Using VASP with PBEsol, candidates from 12 crystals with the Heusler structure are calculated one by one until one has a shear modulus of 84 GPa within 2 GPa. Earlier calculations give the mean nearest-neighbour distance of each candidate:

```
candidate,mean nearest-neighbour distance (Å)
Y2ZnHg,3.12
NbAlNi2,2.56
Ti2FeCo,2.53
LiHfPd2,2.73
NaLi2Sb,2.93
AlCo2Ru,2.50
YInAu2,2.98
YScCu2,2.88
MgInAg2,2.87
ZrInNi2,2.70
LiInAg2,2.82
ScAlCu2,2.66
```

The choice is guided by earlier results for crystals with the Heusler structure: where the mean nearest-neighbour distance is larger, the shear modulus is mostly lower.

Starting with LiInAg2 gives 21 GPa.

Too low. Turning to a smaller mean nearest-neighbour distance, the next candidate is AlCo2Ru (2.50 Å), which gives 85 GPa.

That matches the target of 84 GPa, so this is the crystal the search was looking for. Total: two runs.